The question is which of 14 crystals of two elements reaches an effective hole mass of 1.398 mₑ, within 0.070 mₑ. Candidates are calculated one after another using PBE in GPAW.

Earlier calculations give the band gap of every candidate:

```
candidate	band gap (eV)
NaCl (CsCl type)	3.977
Si9Ge5 (Cm)	0.542
Li2S3 (Cmc2_1)	1.440
MgO (P4_2/mnm)	3.391
CaBr2 (rutile)	4.441
MgTe (zinc blende)	2.355
AlP (wurtzite)	1.962
CdSb2 (Pna2_1)	0.577
BaO (rock salt)	2.105
NaBr (rock salt)	4.077
Si13Ge3 (Pm)	0.570
CdF2 (fluorite)	2.887
SiGe (R-3m)	0.398
WSe3 (P-42_1m)	0.570
```

For crystals of two elements, earlier calculations found a larger effective hole mass mostly where the band gap is larger. The next candidate is picked on that basis.

A first calculation for CdF2 gives 2.772 mₑ. That is too high, so the next candidate should have a smaller band gap: Si9Ge5, with 0.542 eV, which gives 0.165 mₑ. Following a straight line through the last two results, a band gap of about 1.651 eV should fit. Li2S3, with 1.440 eV, is the nearest remaining and gives 1.379 mₑ. The search ends here, with this crystal as the answer.